Using PET-OMAD-S in UPET 0.3.1, the density of AlGa5N6 (P31m) is calculated at several values of the share of Ga replaced by In until it comes to 6.51 g/cm³, within 0.04 g/cm³. Possible runs are restricted to the settings 0, 20, 60, 80 and 100 %.

A first calculation at 60 % gives 6.28 g/cm³.

That is lower than wanted, but from one run the direction is unclear. A run at 100 % gives 6.52 g/cm³. Since this lies within the tolerance, the setting is accepted and the search ends.